Goal: find the strain along [001] under uniaxial stress at which ScN (rock salt) has a density of 4.31 g/cm³, within 0.01 g/cm³. We use MACE-MPA-0+D3(BJ) calculations in MACE. The data set covers 0, +1, +2 and +3 % and no other settings.

At 0 %, the first run gives 4.37 g/cm³. The current value is too high. The next setting is +1 %, because stretching a crystal usually lowers its density. The result is 4.34 g/cm³.

A linear estimate from the last two runs gives about +2.0 %. We run at the nearest setting, +2 %, and get 4.31 g/cm³. The result is within the tolerance, so no further run is needed.